Calculations with LDA in SIESTA were run to find the biaxial strain in the (10-10) plane that brings the Fermi velocity of GeSn2C (R3m) to 4.347 ×10⁵ m/s, within 0.020 ×10⁵ m/s. At present, runs can be set up at -1.5, -1, -0.5 and 0 % only.

The search begins at 0 %, which gives 4.474 ×10⁵ m/s.

Because the opening run already used the outermost setting and came out too high, the search could move in one direction only. The next run used −0.5 %, with the result 4.348 ×10⁵ m/s. Since the result falls within the tolerance of the target, the search ends.